Search for the pressure at which MoB2 (P6/mmm) reaches a set lattice parameter a

Aim: the pressure that brings the lattice parameter a of MoB2 (P6/mmm) to 2.9725 Å, within 0.0020 Å. Method: PBEsol in VASP 6.6.1. I can run the calculations only at the following settings: 0, 5, 10, 15 and 20 GPa.

My first calculation is at 5 GPa, with a result of 3.0074 Å.

The last run left the value too high. Given that pressure usually shortens the lattice parameters, the next setting should be 15 GPa. With it I get 2.9827 Å.

From a straight line through the last two results, I expect the target near 19.1 GPa. At 20 GPa, the nearest setting I can use, the result is 2.9713 Å.

This meets the target of 2.9725 Å: at 20 GPa, the value is 2.9713 Å. The search took three runs.